**Which biaxial strain in the (0001) plane gives ZnCd5O6 (P-3m1) the wanted density**

Which biaxial strain in the (0001) plane puts the density of ZnCd5O6 (P-3m1) at 7.93 g/cm³, allowing 0.02 g/cm³ either way? Runs with PBEsol in Quantum ESPRESSO 7.5 provide the answer. The calculations could be run only at 0, +1.5, +3 and +4.5 %.

The first run, at 0 %, gives 8.06 g/cm³.

The result is too high. Basic physics says that stretching a crystal usually lowers its density. This makes +1.5 % the sensible next setting. It returns 7.94 g/cm³.

That counts as a match for 7.93 g/cm³. The search stops after two runs.